### Tuning the band gap of SnSeS (P3m1) by number of layers

Objective: find the number of layers at which the band gap of SnSeS (P3m1) reaches 0.80 eV within 0.02 eV. Each run is a PBE+rVV10L calculation in VASP. Structural relaxation was performed separately, with PBE+D3(BJ). Runs are available only at the following settings: 1, 2, 3 and 4 layers.

The first run is made at 4 layers and gives 0.45 eV. Run 1 was made at an extreme setting, and its result was too low. The search therefore continues on one side only, with 3 layers. Result: 0.64 eV. The last step went in the right direction but not far enough. The next run is at 2 layers, further on, and gives 0.80 eV. The search is terminated: the tolerance is satisfied after three runs.